# Which biaxial strain in the (001) plane brings the mean nearest-neighbour distance of KLaSn2O6 (P4/mmm) to a set value

At which biaxial strain in the (001) plane does KLaSn2O6 (P4/mmm) have a mean nearest-neighbour distance of 2.1870 Å, within 0.0010 Å? To find out, we run PBEsol calculations in GPAW at several settings. Here the available settings are 0, +0.8, +1.6 and +2.4 %, and results exist for no others.

A first calculation at 0 % yields 2.1805 Å. We know that stretching a crystal usually moves its atoms apart. With the value so far too low, this tells us to continue with +0.8 %, and that run yields 2.1866 Å. This meets the target of 2.1870 Å within the tolerance, which ends the search.